One candidate at a time, the band gap of 15 films that contain magnesium is calculated with PBE in the unnamed code until one comes to 0.580 eV within 0.100 eV.

Below is the mean nearest-neighbour distance of each candidate, taken from earlier calculations.

| candidate | crystal structure | film | mean nearest-neighbour distance (Å) |
|---|---|---|---|
| Mg2Cu3Au(001) | – | 13 Å, Mg at the surface | 2.60 |
| MgTe(001) | rock salt | 17.9 Å | 2.91 |
| MgZn2Te3(11-20) | P3m1 | 8.9 Å | 2.66 |
| Mg2PdPt(010) | C2/m | 6.0 Å | 2.66 |
| Mg3HgSeS3(11-20) | P3m1 | 10.3 Å | 2.45 |
| MgTiO3(11-20) | R-3 | 5.1 Å | 1.89 |
| Mg2ZnCdO4(010) | Cm | 8.4 Å | 1.97 |
| MgGeN2(11-20) | P3m1 | 6.5 Å | 1.86 |
| MgZnCd2S2O2(110) | Amm2 | 3.5 Å | 2.03 |
| Mg4SiGe(101) | P4/mmm | 7.2 Å | 2.72 |
| MgTiTlAg(110) | F-43m | 12.0 Å | 2.86 |
| MgZn4S5(11-20) | R3m | 7.8 Å | 2.31 |
| MgZn3Cd2O6(100) | C2 | 15.2 Å | 2.00 |
| MgZnO2(11-20) | P3m1 | 8.2 Å | 1.94 |
| Mg2Sn2As3(11-20) | R3m | 4.0 Å | 2.72 |

Earlier results for films that contain magnesium show that those with a larger mean nearest-neighbour distance mostly have a smaller band gap, which guides the choice.

First comes Mg2ZnCdO4(010). Its band gap is 1.631 eV. That is too high. The next candidate has a larger mean nearest-neighbour distance: MgZn4S5(11-20) (2.31 Å), which gives 2.643 eV. The rule of thumb fails for MgZn4S5(11-20), whose result lies further from the target. The mean nearest-neighbour distance is not the only factor. The search goes on. As the value is above the target, MgTe(001) is chosen next for its larger mean nearest-neighbour distance of 2.91 Å. It yields 0.574 eV. The search ends with this crystal, which meets the target after three runs.